We are looking for a crystal with an elastic constant C11 of 94 GPa, within 10 GPa, among 10 crystals with the antifluorite structure. The elastic constant C11 of each candidate is calculated with HSE06 in the unnamed code, one by one.

The table below collects the mean nearest-neighbour distance of each candidate, taken from earlier calculations.

```
candidate  mean nearest-neighbour distance (Å)
Zn2Si                                   2.5583
K2O                                     2.7695
Cd2Si                                   2.7894
Al2Co                                   2.4207
Rb2O                                    2.9331
Zn2Sn                                   2.7766
In2Pd                                   2.7723
Mg2C                                    2.3445
Zn2Ge                                   2.6079
Be2C                                    1.8646
```

Among crystals with the antifluorite structure, a larger mean nearest-neighbour distance has mostly gone together with a lower elastic constant C11 in earlier results. That helps decide which candidate to try.

We start with In2Pd, which comes out at 120 GPa. The result is above the target, so we turn to a crystal with a larger mean nearest-neighbour distance, namely Cd2Si (2.7894 Å), which gives 88 GPa. That settles it: this crystal is the one we were after.